**Locating a crystal with a chosen Young's modulus among crystals that contain aluminium**

We look for a crystal among 13 crystals that contain aluminium whose Young's modulus is 263.5 GPa, to within 20.0 GPa. Each candidate is calculated separately with PW91, using VASP 6.6.1. The following table gives, for each candidate, the mean nearest-neighbour distance as found in earlier calculations.

| candidate | mean nearest-neighbour distance (Å) |
|---|---|
| AlGa2As3 (I-4m2) | 2.48 |
| AlB2As3 (I-4m2) | 2.18 |
| AlB2N3 (I-4m2) | 1.65 |
| AlN (wurtzite) | 1.90 |
| AlAs (wurtzite) | 2.48 |
| Nb6AlIr (Pm-3) | 2.66 |
| AlN (zinc blende) | 1.91 |
| AlN (NiAs type) | 2.05 |
| AlCo (CsCl type) | 2.47 |
| AlAs (zinc blende) | 2.48 |
| AlN (rock salt) | 2.03 |
| AlRu (CsCl type) | 2.60 |
| AlNi (CsCl type) | 2.50 |

To guide the choice, we rely on a trend seen in earlier results for crystals that contain aluminium: where the mean nearest-neighbour distance is larger, the Young's modulus is mostly lower.

1. The first candidate is AlN (wurtzite). Its Young's modulus comes out as 303.9 GPa.
2. The value exceeds the target. A candidate with a larger mean nearest-neighbour distance is AlN (rock salt) (2.03 Å), and its result is 503.7 GPa.
3. The result for AlN (rock salt) moved away from the target, against the rule of thumb. So the mean nearest-neighbour distance is not all that counts. We continue the search. We are above the target and go to a larger mean nearest-neighbour distance: the calculation for AlNi, with a mean nearest-neighbour distance of 2.50 Å, yields 185.0 GPa.
4. Linear estimate from the last two points: a mean nearest-neighbour distance of about 2.38 Å. The closest remaining candidate is AlCo, at 2.47 Å, and it yields 270.0 GPa.

AlCo meets the target of 263.5 GPa with 270.0 GPa. The search took four runs.